The aim is to identify, among 11 crystals that contain zirconium, a crystal with a formation energy within 0.10 eV/atom of -0.52 eV/atom. The formation energy is obtained with LAK in VASP 6.6.1 for a single candidate at a time. For each of the candidates, the mean nearest-neighbour distance is already known from previous calculations and is shown below.

```
candidate	mean nearest-neighbour distance (Å)
ZrTiPb2O6 (P4mm)	2.0714
BaSrZrSnO6 (F-43m)	2.2444
ZrAu (P4/nmm)	2.9141
ZrTaC2 (P4/mmm)	2.2984
ZrTa3Si4 (Pm)	2.5335
ZrN (WC type)	2.3422
ZrN (rock salt)	2.3142
ZrCd (P4/nmm)	3.1312
ZrHf2TiO8 (Pmmm)	2.0482
BaSrZrHfO6 (F-43m)	2.2588
ZrMoN2 (P6_3/mmc)	2.2145
```

For crystals that contain zirconium, previous results indicate that the formation energy is mostly higher where the mean nearest-neighbour distance is larger. The choice of the next candidate is based on this trend.

1. The search begins with ZrN (WC type). Its formation energy is calculated to be -1.44 eV/atom.
2. Being too low, this result points to a crystal with a larger mean nearest-neighbour distance. The choice falls on ZrTa3Si4 (2.5335 Å), which yields -0.49 eV/atom.

Its value lies within the tolerance, and this crystal is accordingly the one that was sought. The search required two runs.